### Matching a target minimum direct gap within a set of crystals of space group C2

Among 8 crystals of space group C2, one with a minimum direct gap of 1.0 eV, within 0.1 eV, is to be found. Candidates are calculated one at a time with rVV10 in VASP.

Each candidate's mean atomic mass is known from the start. The values are as follows.

| candidate | mean atomic mass (u) |
|---|---|
| AsSe2 | 77.6 |
| TiSi2O6 | 22.2 |
| AgBP2S6 | 37.3 |
| Si2SnO6 | 30.1 |
| Si2CO6 | 18.2 |
| NbBr2O | 67.2 |
| BiTeS2 | 100.2 |
| Si2GeO6 | 25.0 |

Previous results for crystals of space group C2 indicate that a higher mean atomic mass mostly comes with a smaller minimum direct gap. Candidates were chosen with this in mind.

A first calculation, for AsSe2, gives 0.8 eV. Too low. Next comes NbBr2O, whose mean atomic mass is lower (67.2 u). Result: 0.9 eV. The crystal sought has been found.